# Adjusting the strain along [010] under uniaxial stress to set the maximum zone-centre phonon frequency without LO shift of MgZnO2 (Pmn2_1)

We seek the strain along [010] under uniaxial stress at which MgZnO2 (Pmn2_1) has a maximum zone-centre phonon frequency without LO shift of 535.3 cm⁻¹, to within 0.6 cm⁻¹, and determine it with revPBE+D3 calculations in SIESTA. We are restricted to the settings -3, -2, -1 and 0 %, since these are the only ones for which calculations can be run.

At 0 %, the starting point, the result is 534.0 cm⁻¹. Because the opening run used a setting at the end of the range and fell short, every remaining candidate lies on a single side of it. We take -2 % next and obtain 541.2 cm⁻¹. The results at -2 % and 0 % now bracket the target. A run at -1 %, between them, gives 535.4 cm⁻¹. This is close enough to the target, and no further run is needed. An interpolation between the runs places the exact value of 535.3 cm⁻¹ at about -0.93 %.